### Searching crystals that contain niobium for a wanted maximum zone-centre phonon frequency without LO shift

Here we search among 9 crystals that contain niobium for one with a maximum zone-centre phonon frequency without LO shift of 666 cm⁻¹, within 20 cm⁻¹. Each candidate is calculated in turn with PET-OMat-S in UPET. The table below gives the bulk modulus for each candidate, as obtained in earlier calculations.

```
candidate,structure,bulk modulus (GPa)
Ta2Nb2WSi5,R-3m,152
LaNbC2,R-3m,170
NbV4MoC6,P-6m2,309
HfNbW2Si4,Pmm2,171
TaNbC2,Pmm2,270
ScNbInC,P-6m2,107
NbMo3Si3Ge,Pm,183
NbVTe5,Amm2,38
TaNbRu2,P2/m,232
```

Previous results for crystals that contain niobium point to a simple trend, in which those with a higher bulk modulus mostly also have a higher maximum zone-centre phonon frequency without LO shift. The choice of candidates follows this trend.

NbVTe5 goes first, with a maximum zone-centre phonon frequency without LO shift of 231 cm⁻¹.

The value is too low. TaNbC2 has a higher bulk modulus, namely 270 GPa, so it comes next, giving 547 cm⁻¹.

Too low, so we move to a higher bulk modulus and try NbV4MoC6 (309 GPa). Its result is 722 cm⁻¹.

No untried candidate has a bulk modulus between 270 GPa and 309 GPa, which is where the results so far and the search rule place the wanted crystal. The search therefore closes here, after three runs, with NbV4MoC6's 722 cm⁻¹ as the closest result.